### Control of the pressure to set the maximum zone-centre phonon frequency without LO shift of AlGaO3 (R32)

The target is a maximum zone-centre phonon frequency without LO shift of 702.8 cm⁻¹ ± 2.0 cm⁻¹ for AlGaO3 (R32). The pressure is varied and each setting is evaluated with PBE in VASP. Calculations are available only at the following settings: 0, 2.5, 5 and 7.5 GPa.

The first run, at 0 GPa, gives 680.4 cm⁻¹. An extreme setting was tried first. Its result was too low, which leaves only the settings on one side of it. Of these, 5 GPa is run next and gives 702.9 cm⁻¹. This meets the target of 702.8 cm⁻¹ within tolerance, and the search stops.